Determination of the biaxial strain in the (001) plane at which ZrN (rock salt) attains a target density

The question addressed was at which biaxial strain in the (001) plane the density of ZrN (rock salt) attains 7.27 g/cm³, within 0.03 g/cm³. It was answered by RPBE calculations performed with the unnamed plane-wave code. The accessible settings are restricted to -3, -1.5, 0, +1.5 and +3 %, and no runs are possible at any other value.

The search was started at 0 %. The result was 7.09 g/cm³. A value that is too low has been obtained up to this point. Since stretching a crystal usually lowers its density, the setting −3 % is selected next, and the result is 7.44 g/cm³.

A straight line through the last two runs reaches the target at about −1.5 %. The nearest available setting, −1.5 %, was used next and gave 7.26 g/cm³. This lies within the tolerance, and the search is ended.